Which of 13 crystals with the hcp structure has a Fermi velocity of 3.42 ×10⁵ m/s, within 0.40 ×10⁵ m/s? Candidates were calculated one at a time using PBE in CP2K 2026.2. From earlier calculations, the mean nearest-neighbour distance was available for every candidate:

```
candidate  mean nearest-neighbour distance (Å)
Tc                                        2.73
Na                                        3.72
Os                                        2.69
Sb                                        3.34
Ir                                        2.73
Fe                                        2.41
V                                         2.61
Cs                                        5.48
Bi                                        3.54
Mo                                        2.76
Au                                        2.91
K                                         4.67
Rb                                        5.03
```

For crystals with the hcp structure, earlier results indicated that the Fermi velocity was mostly higher where the mean nearest-neighbour distance was larger. The search made use of this.

The search started with Sb, which gave 10.82 ×10⁵ m/s. Too high. The next candidate, Fe, had a smaller mean nearest-neighbour distance (2.41 Å) and gave 3.56 ×10⁵ m/s. This crystal matched the requirement, and the search ended after two runs.